## Finding the share of S replaced by Se that gives LaS (rock salt) the wanted mean nearest-neighbour distance

We look for the share of S replaced by Se that brings the mean nearest-neighbour distance of LaS (rock salt) to 2.9004 Å, to within 0.0050 Å, calculating with PBEsol in the unnamed plane-wave code. Only the settings 0, 25, 50, 75 and 100 % were available for the calculations.

The search begins at 50 %, with a result of 2.9585 Å. This is too high, but a single point does not show the direction, so we make a second run at 100 %. The result is 3.0097 Å. The step went in the wrong direction. We turn around and run at 25 %, which gives 2.9313 Å. The step helped but fell short, so we push on to 0 %. The result is 2.9027 Å. Since the result now agrees with the target within the tolerance, no further runs are needed.